# Crystals that contain scandium: selecting by effective hole mass

Search among 11 crystals that contain scandium for an effective hole mass of 1.2 mₑ, within 0.1 mₑ. Each effective hole mass is calculated separately, with LDA in CP2K 2026.2. The atomic positions and cells were relaxed with PBE before this step.

From earlier calculations, the band gap is known for every candidate. It is listed below.

| candidate | band gap (eV) |
|---|---|
| LaYSc2O6 (P-3m1) | 3.08 |
| YSc2In2N5 (R3m) | 1.13 |
| Sc4ZrTi2O12 (R-3) | 2.88 |
| Sc3Al2N5 (Immm) | 0.43 |
| Sc6GaInN8 (Fmm2) | 1.18 |
| Sc4InN5 (C2/m) | 0.66 |
| Sc8AlInN10 (P-1) | 0.41 |
| YSc2Ga2N5 (R3m) | 0.79 |
| Sc2Si2O7 (C2/m) | 4.18 |
| Sc3AlInN5 (R3m) | 0.80 |
| Sc2ZnO4 (spinel) | 2.83 |

Earlier data on crystals that contain scandium help here. Those with a larger band gap tend to have a larger effective hole mass. So the band gap points to the next candidate.

Sc6GaInN8 is calculated first. It gives 0.4 mₑ. Too low. Next comes a crystal with a larger band gap, Sc2ZnO4 (2.83 eV). Result: 0.9 mₑ. By a linear estimate the target lies at a band gap near 3.82 eV. Among those left, Sc2Si2O7 is closest (4.18 eV). Its result: 3.2 mₑ. From the last two results, a straight line gives a band gap of about 3.01 eV. The candidate LaYSc2O6, at 3.08 eV, is nearest. It gives 1.5 mₑ. The last two results define a straight line. It meets the target near a band gap of 2.89 eV. Closest left: Sc4ZrTi2O12, at 2.88 eV, giving 1.2 mₑ. This crystal matches the target 1.2 mₑ. The search stops after five runs.